Which strain along [11-20] under uniaxial stress gives LaPt2Si (R-3m) the right density

The question here is at which strain along [11-20] under uniaxial stress the density of LaPt2Si (R-3m) reaches 11.19 g/cm³, within 0.01 g/cm³. We'll answer it with PBE calculations in CP2K. The runs are limited to -1, 0, +1 and +2 %, with nothing in between.

At 0 %, the result is 11.16 g/cm³.
So far the result is too low. The physics helps here: stretching a crystal usually lowers its density. Following that, we pick -1 %, which comes out at 11.19 g/cm³.
This is close enough to 11.19 g/cm³, within the tolerance, so the search is done after two runs.